Using rSCAN in GPAW, we calculate the density of states near the Fermi level of 11 crystals that contain rhodium one at a time until one reaches 0.50 states/eV per atom, within 0.02 states/eV per atom. The structures used here had previously been relaxed with r2SCAN. The known mean atomic mass of each candidate is shown below.

| candidate | mean atomic mass (u) |
|---|---|
| Al3NiRh2 (P-3m1) | 57.58 |
| Al3RhIr2 (P4/mmm) | 94.72 |
| NbRh (P4/mmm) | 97.91 |
| Al3Ni2Rh (P4/mmm) | 50.21 |
| Al3Cu2Rh (P4/mmm) | 51.82 |
| Pt3Rh (Cmmm) | 172.04 |
| Al3RhRu2 (P4/mmm) | 64.33 |
| Al4Ni3Rh (P4/mmm) | 48.36 |
| NbAlRhRu (P4mm) | 80.97 |
| BaRh2As2 (I4/mmm) | 98.60 |
| TaAlRhRu (P4mm) | 102.98 |

The choice of candidates is guided by earlier results for crystals that contain rhodium, in which a higher mean atomic mass usually came with a higher density of states near the Fermi level.

We begin with Pt3Rh, for which the calculation gives 1.79 states/eV per atom. Since the value is too high, we move to a crystal with a lower mean atomic mass, namely Al3NiRh2 at 57.58 u. Its result is 0.61 states/eV per atom. As the value is too high, the next candidate should have a lower mean atomic mass. For Al4Ni3Rh, with 48.36 u, the calculation gives 0.49 states/eV per atom. That crystal meets the target within the tolerance, so the search concludes here, having taken three runs.